We look for a crystal with a minimum direct gap of 4.19 eV, give or take 0.20 eV, among 11 crystals of space group R32 that contain oxygen. The calculations use PBE in VASP 6.6.1 and are done for one candidate at a time. We already know the mean atomic mass of all candidates:

```
candidate   mean atomic mass (u)
LaSc3B4O12                 25.45
RbCd2BO3F2                 45.23
CaZrIn2O6                  45.69
YTlO3                      68.26
LaY3B4O12                  32.04
GeO2                       34.88
SnO2                       50.24
BaSc2TiO6                  37.11
CO2                        14.67
SiO2                       20.03
SrLa2SnO6                  58.01
```

For crystals of space group R32 that contain oxygen, earlier results suggest that the minimum direct gap tends to be smaller when the mean atomic mass is higher. We let this guide the search. For the first candidate, CaZrIn2O6, we obtain a minimum direct gap of 2.67 eV. Too low. We therefore choose LaY3B4O12, whose mean atomic mass is lower (32.04 u), and find 4.09 eV. This crystal meets the requirement, and we stop here after two runs.